At which pressure does the band gap of LuNbO4 (P-4m2) reach 1.74 eV, within 0.01 eV? Calculations with revTPSS in VASP 6.6.1 answer this. These calculations start from structures that had been relaxed with PBE, not with the method used for the values themselves. Calculations are available only at the following settings: 0, 5, 15 and 20 GPa.

Our starting point is 20 GPa, which gives 1.67 eV.

Since the first run already sat at one end of the range of settings and its value was too low, the remaining candidates all lie on one side of it. Of these, 15 GPa comes next, and it gives 1.70 eV.

A straight line through the last two runs reaches the target at about 8.3 GPa. The nearest available setting is 5 GPa, which gives 1.74 eV.

The result lies within the tolerance, so no further runs are needed.